The lattice parameter a of ZrRu3C (Pm-3m) depends on the pressure. Runs with r2SCAN in GPAW are used to find where it comes to 4.0641 Å, within 0.0010 Å. Runs can only be done at 0, 2, 4 and 6 GPa. Nothing in between is available.

A first run at 0 GPa gives a value of 4.0741 Å. So far the result is too high. It is known that pressure usually shortens the lattice parameters. This points to 4 GPa as the next setting, and it gives 4.0548 Å. The linear estimate from the last two runs puts the target near 2.1 GPa. We run at 2 GPa, the closest setting, and obtain 4.0643 Å. With 4.0643 Å at 2 GPa, the target is reached.